Crystals of four elements screened for a given mean nearest-neighbour distance

The task was to find which of 11 crystals of four elements had a mean nearest-neighbour distance of 1.727 Å, within 0.030 Å. The mean nearest-neighbour distance was calculated with PBEsol in VASP for one candidate at a time. Before the search, the mean atomic mass of every candidate was already known. The values are listed here.

```json
[
  {"candidate": "AlCdS2F", "structure": "P4/mmm", "mean atomic mass (u)": 44.5},
  {"candidate": "Sc2Hf2CuAg3", "structure": "I4mm", "mean atomic mass (u)": 104.3},
  {"candidate": "LiSc2NbO6", "structure": "Pm", "mean atomic mass (u)": 28.6},
  {"candidate": "PdPtSiGe", "structure": "Pmn2_1", "mean atomic mass (u)": 100.6},
  {"candidate": "Hf2MoC2N", "structure": "I4mm", "mean atomic mass (u)": 81.8},
  {"candidate": "Mn6Fe3Si2Ge", "structure": "P-3m1", "mean atomic mass (u)": 52.2},
  {"candidate": "NaHf2FeO6", "structure": "I-42m", "mean atomic mass (u)": 53.2},
  {"candidate": "CoCu2Pd3Sn6", "structure": "P-3m1", "mean atomic mass (u)": 101.5},
  {"candidate": "K3Li3AsP", "structure": "R3m", "mean atomic mass (u)": 30.5},
  {"candidate": "GaAgSeO", "structure": "R3m", "mean atomic mass (u)": 68.1},
  {"candidate": "KCSN", "structure": "Pbcm", "mean atomic mass (u)": 24.3}
]
```

The choice of the next candidate followed earlier results for crystals of four elements, in which a higher mean atomic mass was mostly accompanied by a larger mean nearest-neighbour distance.

We started with Mn6Fe3Si2Ge, which gave 2.387 Å. Because the last result was too high, LiSc2NbO6, with a lower mean atomic mass of 28.6 u, was calculated next and gave 1.950 Å. The result was above the target, and we moved to a lower mean atomic mass with KCSN (24.3 u), which gave 1.734 Å. This crystal met the requirement, and no further candidates were checked.